### Basal-plane product of resistivity and mean free path of MoP (WC type) as a function of pressure

At which pressure does the basal-plane product of resistivity and mean free path of MoP (WC type) reach 12.39 ×10⁻¹⁶ Ω m², to within 0.01 ×10⁻¹⁶ Ω m²? Calculations with PBEsol in GPAW answer this. Runs are possible only at 0, 1.5, 3 and 4.5 GPa.

Starting at 0 GPa, the value comes out at 12.46 ×10⁻¹⁶ Ω m². The first run used the setting at one end of the range, and its value was too high. Only settings on one side remain, so 1.5 GPa is next. It gives 12.39 ×10⁻¹⁶ Ω m². The result is within the tolerance. The search is complete after two runs.